At what share of Zr replaced by Ti does the density of Zr3HfO8 (I-42m) reach 6.70 g/cm³, to within 0.07 g/cm³? We answer this with calculations using PET-OMAD-S in UPET. Calculations are possible at 0, 33.3, 66.7 and 100 %, but not at any setting in between.

Starting at 0 %, we obtain 7.28 g/cm³. At the extreme setting the value is too high. With no setting further out to try, the search has to continue on the opposite side, and 66.7 % is the next candidate. Its result is 6.50 g/cm³.

The results at 0 % and 66.7 % bracket the target. A run at 33.3 %, in between, gives 6.86 g/cm³. Although 6.70 g/cm³ falls between the results for 33.3 % and 66.7 %, neither is close enough, and there is no setting between them to try. We therefore report 33.3 %, at 6.86 g/cm³, as the closest. Interpolating linearly between the two suggests the target would be reached at about 48 %.